This record covers a search among 10 point defects in crystals that contain oxygen for a defect formation energy of 2.938 eV within 0.300 eV. The defect formation energy of each candidate was calculated individually, using PET-OMat-S in UPET 0.3.1. The outward shift of the neighbours of each candidate was already known from earlier calculations and is listed below.

```
candidate,crystal structure,defect,mean outward shift of neighbours (Å)
ZrTiO4,Pnc2,"Ti-on-Zr antisite, cell of 24 atoms",-0.09
Li2NbBiO6,R3,"Li vacancy (3-fold site), cell of 39 atoms",0.14
Mg3CdO4,Pm-3m,"Mg-on-Cd antisite, cell of 32 atoms",-0.12
LiTiO2,I4_1/amd,"Li vacancy, cell of 31 atoms",0.05
ScNbO4,P2/c,"Sc-on-Nb antisite, cell of 24 atoms",0.08
AlAuO2,R-3m,"Au vacancy, cell of 27 atoms",0.08
TaNbAg2O6,R-3,"Ta-on-Nb antisite, cell of 40 atoms",-0.01
SiGeSn2O8,P2,"Ge-on-Si antisite, cell of 48 atoms",0.09
MgZn2O3,Cmc2_1,"Zn vacancy (site 2 of 2), cell of 23 atoms",0.18
ZrHfSi2O8,I-4,"Si vacancy (site 2 of 2), cell of 59 atoms",0.19
```

For point defects in crystals that contain oxygen, earlier results indicated that the defect formation energy was mostly higher where the outward shift of the neighbours was larger. The search made use of this.

1. The search started with the Ta-on-Nb antisite in TaNbAg2O6, which gave -1.196 eV.
2. To bring the value up, a larger outward shift of the neighbours was needed. The Sc-on-Nb antisite in ScNbO4, at 0.08 Å, was calculated and returned 2.823 eV.

The result met the target of 2.938 eV within the tolerance, so this was the crystal being sought.